An elastic constant C12 of 144.85 GPa, within 4.00 GPa, is wanted from one of 12 crystals of two elements. Calculations with PBEsol in VASP 6.6.1 test the candidates one after another.

We already know the volumes per atom from earlier calculations. They are:

| candidate | structure | volume per atom (Å³) |
|---|---|---|
| LiAu3 | Cu3Au type | 15.80 |
| CdP2 | I4_122 | 21.71 |
| AlN | rock salt | 8.27 |
| TaMo | P4/nmm | 16.38 |
| Co4N | Pm-3m | 9.88 |
| V2Ga | I4/mmm | 13.47 |
| TaMo | CsCl type | 16.32 |
| ZrZn2 | cubic Laves | 16.11 |
| GaMo3 | Pm-3n | 14.85 |
| In2O3 | R-3 | 13.52 |
| VNi3 | I4/mmm | 10.76 |
| Ti3Ag | Cu3Au type | 16.39 |

Earlier results on crystals of two elements show volume per atom and elastic constant C12 moving in opposite directions in most cases. So a larger volume per atom points to a lower elastic constant C12.

We start with ZrZn2, which gives 78.87 GPa.

This lies below the target. We move to a smaller volume per atom and pick Co4N (9.88 Å³). It gives 147.38 GPa.

This is the crystal we looked for.